Searching crystals with the rock-salt structure for a target Fermi velocity

Among 8 crystals with the rock-salt structure, we look for one whose Fermi velocity equals 8.2 ×10⁵ m/s to within 0.3 ×10⁵ m/s. The Fermi velocity is calculated with WC in PySCF, one candidate after another. The geometries entering these calculations come from a prior relaxation with PBE.

As a guide, the following table gives the known mean atomic mass of each candidate.

\begin{tabular}{lr}
\hline
candidate & mean atomic mass (u) \\
\hline
TmN & 91 \\
TbS & 95 \\
HoP & 98 \\
HoS & 98 \\
SiSn & 73 \\
HoTe & 146 \\
NbN & 53 \\
TbN & 86 \\
\hline
\end{tabular}

For crystals with the rock-salt structure, earlier results suggest that the mean atomic mass and the Fermi velocity tend to move in opposite directions: a higher mean atomic mass mostly comes with a lower Fermi velocity. This helps us choose among the candidates.

1. Beginning with HoP, we find a Fermi velocity of 0.3 ×10⁵ m/s.
2. To raise the result, a candidate with a lower mean atomic mass is selected: NbN (53 u), giving 8.5 ×10⁵ m/s.

This crystal thus meets the target of 8.2 ×10⁵ m/s within the tolerance, and the search is complete after two runs.